The question addressed here is at which thickness of a film with (11-20) faces the ionisation energy of GaAlAs2 (R3m) equals 5.368 eV to within 0.004 eV. Calculations with MS2 in GPAW are used to answer it. The crystal structures had been relaxed beforehand with PBEsol. The available runs are restricted to the settings 4, 8, 12.1 and 16.1 Å.

The first run, at 8 Å, gives 5.418 eV. This is above the target, and a single run does not show in which direction to move. A second run is therefore made at 4 Å. It gives 5.641 eV. The direction of the last step was wrong. A run at 16.1 Å, on the other side, gives 5.367 eV. The result agrees with the target of 5.368 eV within the tolerance, so no further run is needed.